**Adjustment of the mean nearest-neighbour distance of Lu8Te (P-62m) by variation of the strain along [11-20] under uniaxial stress**

For Lu8Te (P-62m), the strain along [11-20] under uniaxial stress is to be found at which the mean nearest-neighbour distance comes to 3.195 Å, with a tolerance of 0.002 Å. The runs are done with r2SCAN in the unnamed code. Only the settings -3, -2, -1 and 0 % can be used for the runs.

First, -3 % is tried. This gives 3.167 Å.

Because stretching a crystal usually moves its atoms apart, a value that is too low indicates on which side the next setting should lie. The setting -1 % was taken and yielded 3.195 Å. The result lies close enough to the target, and no further runs are needed. In total, two runs were made.